The band gap of AlGaInN3 (P3m1) as a function of pressure

The question is this. At which pressure does the band gap of AlGaInN3 (P3m1) reach 0.81 eV, within 0.01 eV? We answer it with calculations using PBEsol in VASP 6.6.1. Before these calculations, each structure had been relaxed with PBE. Not every setting can be computed. The runs are limited to 0, 1.5, 3 and 6 GPa.

Our first run is at 0 GPa. It yields 0.75 eV. The opening run, at one extreme of the settings, fell short of the target. Because of this, only settings on one side are left. We try 1.5 GPa next and obtain 0.78 eV. From the last two points, a straight line predicts the target at roughly 3.0 GPa. At 3 GPa, the nearest available setting, we get 0.81 eV. This meets the target of 0.81 eV within the tolerance. The search took three runs.